We determine the biaxial strain in the (0001) plane for which the volume per atom of Al3Ga5Se8 (P3m1) equals 24.680 Å³ within 0.070 Å³, and we do so by running PET-OMat-S+D3(BJ) calculations in UPET 0.3.1. Only the settings -2, -1, 0, +1 and +2 % are open to us for calculations.

At -1 %, our first run yields 24.088 Å³. The current value is too low, and stretching a crystal usually gives it more volume. The next setting is therefore 0 %. It returns 24.474 Å³. The last two runs suggest, by a straight line, that the target lies at about +0.5 %. We therefore run at +1 %, the closest available choice, and get 24.837 Å³. Settings 0 % and +1 % sit next to each other, and their results enclose 24.680 Å³. Neither one is close enough, so the search ends without a match. The nearest result comes from +1 % (24.837 Å³). Interpolating linearly between them gives about +0.6 %.